## Reaching a chosen density of states near the Fermi level in Cu3SbS4 (I-42m) by adjusting the share of S replaced by N

At which share of S replaced by N does Cu3SbS4 (I-42m) attain a density of states near the Fermi level of 0.400 states/eV per atom, within 0.010 states/eV per atom? r2SCAN calculations in the unnamed plane-wave code address this. We considered exclusively the values 0, 6.25, 12.5 and 25 %.

A first calculation at 25 % returns 0.502 states/eV per atom. Here the first setting, taken from one end of the range, gave too high a result. Consequently, the search moves to 12.5 %, which gives 0.401 states/eV per atom. This value is within the tolerance, and the search stops here after two runs.